Goal: find among 10 crystals of space group P4/mmm a crystal whose minimum direct gap is 4.38 eV, within 0.10 eV. Each candidate was calculated separately with RPBE in PySCF 2.15.1. We did not relax the structures again. They had been relaxed earlier with PBEsol. The candidates and their already known mean atomic masses were as follows.

| candidate | mean atomic mass (u) |
|---|---|
| SrTi2PbO6 | 48.65 |
| LiAgCl2 | 46.43 |
| TiSnPb2O6 | 67.70 |
| Cs3I2Br | 122.07 |
| ZrHfSn2O6 | 60.31 |
| Ca3BN3 | 24.72 |
| HfTiPb2O6 | 73.68 |
| BaTi2PbO6 | 53.63 |
| ZrTiSn2O6 | 47.25 |
| ScAlN2 | 24.99 |

For crystals of space group P4/mmm, earlier results indicated that the minimum direct gap is mostly larger where the mean atomic mass is higher. The choice was guided by this.

1. A first calculation for TiSnPb2O6 gave 2.19 eV.
2. The result fell short of the target, so we went to Cs3I2Br, whose mean atomic mass of 122.07 u is higher. It gave 4.32 eV.

It was within the tolerance, so this crystal was the one sought and the search stopped.